### Finding a crystal with a given density among crystals that contain tin

This page records a search among 15 crystals that contain tin for a density of 6.967 g/cm³, with a tolerance of 0.200 g/cm³. Each candidate is calculated in turn with PBEsol in GPAW.

For every candidate, the mean atomic mass is known in advance and is listed below.

```
candidate      structure  mean atomic mass (u)
RuSnAs2              R3m                    92
Sn2CO6              C222                    38
Ru4GeSn3              R3                   104
TlSn2SbO6           Amm2                    66
TiNbSn2O6           I4mm                    47
In2CuSn             C2/m                   103
Zr2HfSn3O9          Cmmm                    57
Ba3Nb2SnO9         P-3m1                    57
Co2NiSn6           P-3m1                    99
ScNi2Sn          Heusler                    70
Si7Ge3SnC5            Pm                    37
Sn4Pb4TeSe3S4        R3m                   112
Mg2Cu2SnSb        Pmn2_1                    69
ZnSnN2            Pna2_1                    53
BaAl2SnO6         P4/mmm                    41
```

The choice is guided by earlier results for crystals that contain tin, in which candidates with a higher mean atomic mass mostly have a higher density.

1. The search begins with Ru4GeSn3, giving 10.684 g/cm³.
2. Since the value is too high, a crystal with a lower mean atomic mass comes next. That is TiNbSn2O6, at 47 u, and it yields 6.095 g/cm³.
3. Too low, then, so we look for a higher mean atomic mass and pick Zr2HfSn3O9 (57 u). The result is 6.809 g/cm³.

This crystal is the one sought, which ends the search after three runs.